# Among crystals of space group R-3m that contain molybdenum, a crystal with the wanted elastic constant C13

Which of 12 crystals of space group R-3m that contain molybdenum has an elastic constant C13 of 202.7 GPa, within 4.0 GPa? To answer this, we run MACE-MPA-0 calculations in MACE, one candidate at a time. Each candidate's mean nearest-neighbour distance is known from earlier calculations. The values are as follows.

| candidate | mean nearest-neighbour distance (Å) |
|---|---|
| Ta4CoRuMo2 | 2.7371 |
| Zr2TiMo2N5 | 2.2131 |
| Hf2Nb2MoC5 | 2.2586 |
| MoSiN2 | 2.0287 |
| CuMo | 2.6757 |
| NbMo | 2.7382 |
| Al4NiRhMo2 | 2.5808 |
| ZrMoN2 | 2.2365 |
| TiMo3N4 | 2.1538 |
| Cr7Mo6 | 2.5183 |
| Hf4MoN5 | 2.2403 |
| AgMo | 2.7734 |

The choice follows a trend from earlier results. In crystals of space group R-3m that contain molybdenum, the elastic constant C13 is mostly lower when the mean nearest-neighbour distance is larger. We start with Zr2TiMo2N5, whose elastic constant C13 comes out at 208.4 GPa. Because the result is too high, we move to a larger mean nearest-neighbour distance and choose Hf4MoN5 (2.2403 Å). Its result is 207.5 GPa. Since the last value is too high, the next candidate is Hf2Nb2MoC5, with a larger mean nearest-neighbour distance of 2.2586 Å. We obtain 206.3 GPa. The result falls within the tolerance, so this is the crystal the search is after.